At which strain along [100] under uniaxial stress does the mean nearest-neighbour distance of MnCoNi2 (Pmmm) reach 2.401 Å? A deviation of 0.002 Å is allowed. The runs use PBEsol in VASP 6.6.1. The settings at which a calculation may be performed are restricted to -2.4, -1.6, -0.8 and 0 %.

The first result is 2.428 Å. It comes from the run at -0.8 %.

So far the result was too high. It is known that stretching a crystal usually moves its atoms apart. That pointed to -2.4 % as the next setting. The run gave 2.402 Å.

The target is met within the tolerance. That ends the search after two runs.